Solution: picking one of the films that contain cadmium with a set ionisation energy

From 10 films that contain cadmium, find one with an ionisation energy of 6.12 eV, to within 0.04 eV. Candidates are calculated singly with PBEsol in the unnamed code.

Given data: the mean nearest-neighbour distance of every candidate, taken from earlier calculations.

| candidate | crystal structure | film | mean nearest-neighbour distance (Å) |
|---|---|---|---|
| InCdSbS(11-20) | R3m | 6.6 Å | 2.579 |
| InCdAgSe3(010) | Cm | 6.4 Å | 2.556 |
| Cd2TeS(110) | – | 9 Å, S at the surface | 2.580 |
| CdHg2Se2S(100) | Cmc2_1 | 12.8 Å | 2.558 |
| TiCdCu2S4(100) | I-42m | 8.2 Å | 2.236 |
| CdSn4Se5(100) | I4/m | 14.0 Å | 2.763 |
| Mg2CdSeS2(100) | Cmc2_1 | 6.2 Å | 2.421 |
| Zn2Cd3Se2S3(11-20) | R3m | 4.0 Å | 2.363 |
| CdS(10-10) | wurtzite | 3.6 Å | 2.438 |
| ZnCd2Hg2S5(010) | Cm | 8.1 Å | 2.396 |

To choose the next candidate, use the trend seen earlier for films that contain cadmium: those with a larger mean nearest-neighbour distance mostly have a lower ionisation energy.

The search begins with CdS(10-10), which gives 5.75 eV. Since the value is too low, the search moves to a smaller mean nearest-neighbour distance. The choice is Zn2Cd3Se2S3(11-20) (2.363 Å), which gives 5.92 eV. By a linear estimate from the last two results, the target lies at a mean nearest-neighbour distance near 2.275 Å. Closest among the rest is TiCdCu2S4(100), at 2.236 Å, which gives 6.12 eV. This is the crystal that was looked for, so the search ends here.